At which biaxial strain in the (010) plane does the in-plane stress of Mn2TeSe (Cm) reach −0.984 GPa, within 0.100 GPa? Calculations with PBEsol in VASP answer this. Calculations can be done for -2, -1, +1 and +2 % and for no other setting.

A run at +2 % comes first. It gives 1.120 GPa. So far the result is too high. Since more stretching needs more tensile stress, the next run uses −1 %. The result is −0.515 GPa. A straight line through the two latest points suggests −1.9 %. Running at −2 %, as close as the settings allow, gives −1.032 GPa. The tolerance is met, so the search ends. It took three runs in total.

The runs appear below in the order in which they were carried out.

```
strain (%)	in-plane stress (GPa)
2	1.120
-1	-0.515
-2	-1.032
```